Which biaxial strain in the (0001) plane gives NbWCN (P3m1) a mean nearest-neighbour distance of 2.221 Å, within 0.002 Å? Runs with PBE in VASP settle this. Only 0, +0.75, +1.5 and +2.25 % may be used as settings for the runs.

The first run, at 0 %, gives 2.203 Å. The current result is too low. Given that stretching a crystal usually moves its atoms apart, +1.5 % is the sensible next choice, and it yields 2.218 Å. Continuing in the same direction, at +2.25 % the result is 2.226 Å. Neither +1.5 % nor +2.25 % gives a result within the tolerance, although the target of 2.221 Å lies between them and no setting exists in between. The closest result is that of +1.5 %, namely 2.218 Å. A straight line through the two results meets the target at about +1.78 %.